Adjustment of biaxial strain in the (0001) plane to reach a chosen in-plane stress for ZrRuN2 (R-3m)

The question addressed here is at which biaxial strain in the (0001) plane the in-plane stress of ZrRuN2 (R-3m) equals −9.0 GPa to within 1.0 GPa. Calculations with PBE in VASP are used to answer it. The available runs are restricted to the settings -2, -1, +1 and +2 %.

The initial run is made at −2 % and gives −13.3 GPa. It is known that more stretching needs more tensile stress. With the present value too low, the appropriate next setting is +1 %, and it gives 6.0 GPa. A straight line through the last two runs reaches the target at about −1.3 %. The nearest available setting is −1 %, which gives −6.5 GPa. No available setting reproduces the target of −9.0 GPa within the tolerance. It lies between the results for the neighbouring settings −2 % and −1 %, of which −1 % is closer, with −6.5 GPa. Linear interpolation between the two gives about −1.4 %.

All calculations are collected in the following table, in order of execution.

| strain (%) | in-plane stress (GPa) |
|---|---|
| −2 | −13.3 |
| 1 | 6.0 |
| −1 | −6.5 |